The task is to pick out, from 13 films that contain indium, a crystal whose ionisation energy is 4.88 eV within 0.04 eV. Candidates are run one after another with PBE+D3(BJ) in GPAW 26.7.0. Structures were relaxed beforehand with PBE. Previously calculated band gap per candidate:

| candidate | crystal structure | film | band gap (eV) |
|---|---|---|---|
| In2SbAs(11-20) | R3m | 9.1 Å | 0.7 |
| In2SbP(110) | – | 9 Å, P at the surface | 0.5 |
| In2PN(11-20) | P3m1 | 7.8 Å | 0.7 |
| In3Sb2P(100) | I-4m2 | 6.8 Å | 0.2 |
| In3As2P(11-20) | P3m1 | 6.5 Å | 0.6 |
| AlInP2(11-20) | R3m | 8.1 Å | 1.5 |
| Ga2InSb2P(11-20) | P3m1 | 4.3 Å | 1.4 |
| AlInO3(001) | C2/m | 5.9 Å | 1.0 |
| In2AsP(110) | I-42d | 8.6 Å | 1.0 |
| InCuO2(11-20) | P3m1 | 3.5 Å | 0.9 |
| InSb(110) | zinc blende | 14.1 Å | 0.4 |
| AlIn2As2P(010) | Cm | 8.4 Å | 1.3 |
| AlGaInAs3(11-20) | P3m1 | 8.3 Å | 1.2 |

For films that contain indium, a larger band gap has mostly gone with a higher ionisation energy in earlier results. This guides the choice here.

The first crystal calculated is In2AsP(110), giving 5.08 eV.

The value is too high, so the next pick has a smaller band gap. InCuO2(11-20), with 0.9 eV, gives 4.88 eV.

Match found: this is the crystal that was looked for. Search closed.